Calculations with PBEsol in Quantum ESPRESSO, carried out for one candidate at a time, are used to find which of 13 crystals of the CsCl type has a density of 9.0 g/cm³ within 0.4 g/cm³.

For each candidate, the mean atomic mass is available in advance:

```
candidate,mean atomic mass (u)
AlPt,111.03
FeRh,79.38
NbMo,94.43
CaLi,23.51
AgHg,154.23
CoB,34.87
MgAu,110.64
RbW,134.65
CdO,64.20
TiAl,37.42
VMo,73.45
TaMo,138.45
NiPt,126.89
```

For crystals of the CsCl type, previous results show a higher density in most cases where the mean atomic mass is higher. This relation directs the search.

FeRh is taken first and gives 10.1 g/cm³.

As the result exceeds the target, the next candidate has a lower mean atomic mass. This is VMo, at 73.45 u, which gives 8.7 g/cm³.

The result matches the target of 9.0 g/cm³ within the tolerance, so this is the crystal that was looked for.